## Screening crystals of space group P4/mmm for a prescribed mean nearest-neighbour distance

A crystal with a mean nearest-neighbour distance of 3.04 Å, within 0.03 Å, is sought among 10 crystals of space group P4/mmm. One candidate at a time is calculated with r2SCAN+rVV10 in VASP. The mean atomic mass of each candidate is already known and is listed below.

| candidate | mean atomic mass (u) |
|---|---|
| ZrTiPb2O6 | 65 |
| GaCuS2 | 49 |
| NaLaSn2O6 | 50 |
| ScAlAs2 | 55 |
| WMoSi4 | 65 |
| GeSiC2 | 31 |
| Ba2TiSnO6 | 54 |
| SrMgSe2 | 67 |
| TiTaAl2 | 71 |
| Ba2SO | 81 |

The choice of candidates is guided by earlier results for crystals of space group P4/mmm. In these, the mean nearest-neighbour distance is mostly larger when the mean atomic mass is higher. Candidate 1 is TiTaAl2. Its mean nearest-neighbour distance is 2.82 Å. The value lies below the target. The next choice is Ba2SO, with a higher mean atomic mass of 81 u. It gives 3.02 Å. This crystal meets the target within the tolerance. The search is complete.